**Searching crystals of four elements for a given effective hole mass**

Among 12 crystals of four elements, the search looks for one with an effective hole mass of 0.9 mₑ (within 0.1 mₑ). Each candidate is calculated separately with optB88-vdW in CP2K 2026.2. The geometries were not relaxed with the method used for the values here, but with r2SCAN.

The following table collects the minimum direct gap of the candidates, as found in earlier calculations.

| candidate | structure | minimum direct gap (eV) |
|---|---|---|
| ScGaIn4N6 | Cm | 0.9 |
| Rb2AgSbCl6 | Fm-3m | 2.4 |
| Rb2NaSbCl6 | Fm-3m | 3.3 |
| Cs2Sn2Br3Cl3 | Pmm2 | 1.0 |
| Rb2KAsF6 | Fm-3m | 4.7 |
| Al2GaIn3N6 | P3m1 | 0.3 |
| La2AlBiO6 | P-6m2 | 2.8 |
| Si4GeSnN8 | Pm | 3.1 |
| La2LuAlO6 | C2/m | 3.9 |
| Cs2Pb2Br3Cl3 | Pmm2 | 1.8 |
| AlGaIn4N6 | Cm | 0.6 |
| Ti4Pb2O9F2 | C2/m | 2.6 |

Earlier results for crystals of four elements show that those with a larger minimum direct gap mostly have a larger effective hole mass. This guides the choice of candidates.

The first candidate is Rb2KAsF6, and its effective hole mass comes out as 2.0 mₑ. That is above the target. The next candidate therefore has a smaller minimum direct gap: La2AlBiO6, at 2.8 eV, which gives 0.9 mₑ. This is the crystal that was looked for, found after two runs.